### Adjustment of biaxial strain in the (100) plane to obtain a prescribed density for Sc2GeTe3Se (Imm2)

For Sc2GeTe3Se (Imm2), the biaxial strain in the (100) plane is varied until the density comes within 0.010 g/cm³ of 5.759 g/cm³, with each setting calculated in Quantum ESPRESSO at the PBEsol level. The available settings are limited to -2.25, -1.5, -0.75 and 0 %, and no runs are possible at other values.

The initial setting is 0 %, for which the calculation gives 5.524 g/cm³. The value obtained so far is too low. Since stretching a crystal usually lowers its density, the next run is made with -0.75 %, which gives 5.601 g/cm³. From a linear estimate based on the last two results, the target is expected near -2.29 %. The closest setting that can be used is -2.25 %, where 5.758 g/cm³ is obtained. This result is accepted as within the tolerance, and the search is concluded.

For reference, all runs are tabulated below in order of execution.

| strain (%) | density (g/cm³) |
|---|---|
| 0 | 5.524 |
| -0.75 | 5.601 |
| -2.25 | 5.758 |